## Pressure needed for a target density in Hf2Ag (I4/mmm)

At which pressure does the density of Hf2Ag (I4/mmm) reach 13.14 g/cm³, within 0.03 g/cm³? Calculations with PBEsol in VASP answer this. Values are available at 0, 1.5, 3 and 6 GPa. Other settings have no entries.

First run: at 0 GPa, 12.98 g/cm³. The value so far is too low. Since pressure raises the density, the next run uses 1.5 GPa. It gives 13.13 g/cm³. The target is met within the tolerance. The search ends after two runs.